For GaIn2TlTe4 (I222), the biaxial strain in the (100) plane giving a volume per atom of 28.840 Å³ within 0.070 Å³ is searched for, using PBEsol as implemented in GPAW 26.7.0. The settings considered here are restricted to -3.6, -2.4, -1.2 and 0 %.

An initial run is made at -3.6 % and results in 28.359 Å³. It is known that stretching a crystal usually gives it more volume. With the current value too low, the calculation was therefore repeated at -2.4 %, which yielded 28.802 Å³. The result is therefore sufficiently close to the target of 28.840 Å³, and no further runs were needed.